# Crystals that contain cadmium: screening by mean nearest-neighbour distance

This entry searches 10 crystals that contain cadmium for a mean nearest-neighbour distance of 2.173 Å, allowing a deviation of 0.030 Å. Each candidate is calculated separately with PBEsol in VASP 6.6.1.

Each candidate is listed below with its mean atomic mass, a quantity already known:

```
candidate           mean atomic mass (u)
Be2Cd2TeSe3 (P3m1)                 75.92
MgCdHgO3 (Cm)                      64.22
TiCd2 (P6_3/mmc)                   90.90
Cd3Hg3Te5Se (P3m1)                138.00
MgZn4Cd3O8 (R-3m)                  46.94
Mg3Zn4CdO8 (P3m1)                  35.93
Na6CdI8 (Fm-3m)                    84.37
Li4CdGeO4 (C2/m)                   27.68
ZnCd2Se3 (I-4m2)                   87.85
Mg4CdO5 (Cm)                       28.96
```

Among crystals that contain cadmium, a higher mean atomic mass has generally gone together with a larger mean nearest-neighbour distance in earlier results, and the search makes use of this.

1. The first calculation concerns TiCd2, and the result is 2.839 Å.
2. The value lies above the target. The search therefore turns to Mg3Zn4CdO8, whose mean atomic mass of 35.93 u is lower, and obtains 1.981 Å.
3. On a linear estimate from the two most recent results, the target corresponds to a mean atomic mass near 48.23 u. The closest remaining candidate is MgZn4Cd3O8, at 46.94 u. Its result is 2.179 Å.

This crystal is the one sought, and the search concludes after three runs.